Control of lattice parameter a in Tl (hcp) by pressure

At which pressure does the lattice parameter a of Tl (hcp) come to 3.44 Å, within 0.01 Å? This question is addressed by SevenNet-l3i5 calculations performed with SevenNet. The search is restricted to the discrete settings 0, 1.5, 3 and 4.5 GPa.

The search begins at 0 GPa, where the value is 3.54 Å. The result to date is too high. It is established that pressure usually shortens the lattice parameters, so the search continues with 3 GPa, for which a value of 3.44 Å is obtained. As this matches 3.44 Å within the tolerance, the procedure is complete after two runs.